## Finding the share of Te replaced by Se that gives MgCdTe2 (I-42d) a chosen lattice parameter c

The aim here is a lattice parameter c of 12.773 Å for MgCdTe2 (I-42d), to within 0.050 Å, by adjusting the share of Te replaced by Se. Each trial is a calculation with PBE+D3 in CP2K. Only the following settings can be computed: 0, 25, 50 and 100 %.

The first run, at 100 %, gives 12.109 Å. The first run already used a setting at one end of the available range, and its result came out too low. That leaves only settings on one side to try, so the next run uses 50 %. It gives 12.469 Å. The last two points, joined by a straight line, suggest about 8 %. So the next run is at 0 %, the nearest setting, with a result of 13.017 Å. A straight line through the last two runs reaches the target at about 22 %. The nearest available setting is 25 %, which gives 12.779 Å. The search ends at 25 %, where the result of 12.779 Å meets the target, after four runs.

The following table gathers the runs from the account above, from first to last.

```
share replaced (%)   c (Å)
100                 12.109
50                  12.469
0                   13.017
25                  12.779
```